Target: basal-plane product of resistivity and mean free path of Al2Cu (I4/mcm) equal to 8.46 ×10⁻¹⁶ Ω m² ± 0.01 ×10⁻¹⁶ Ω m², varying the biaxial strain in the (001) plane. Method: PBEsol, run in VASP 6.6.1. The set of permitted settings is restricted to 0, +0.8, +1.6 and +2.4 %.

Starting at +0.8 %, the result is 8.32 ×10⁻¹⁶ Ω m². Result below target, direction unknown. Second run at 0 %: 8.29 ×10⁻¹⁶ Ω m². The last step went the wrong way, so the next run is at +2.4 %, on the other side. It gives 8.56 ×10⁻¹⁶ Ω m². Assuming a straight line through the last two results, the target lies near +1.51 %. The run is made at the closest available setting, +1.6 %, and gives 8.46 ×10⁻¹⁶ Ω m². The tolerance is met, and no further runs are needed. The search took four runs.